At which pressure does the density of BaSrZr2O6 (Fm-3m) reach 6.106 g/cm³, within 0.030 g/cm³? We answer this with PET-OMAD-S calculations in UPET 0.3.1. Settings available for runs: 0, 4, 8 and 16 GPa. Intermediate values are not covered.

A first run at 0 GPa yields 5.821 g/cm³. Pressure raises the density. With the value so far too low, the search continues at 4 GPa, which yields 5.965 g/cm³. From a linear estimate the target lies at about 7.9 GPa. Running at the nearest setting, 8 GPa, yields 6.098 g/cm³. This is within the tolerance, so the search ends.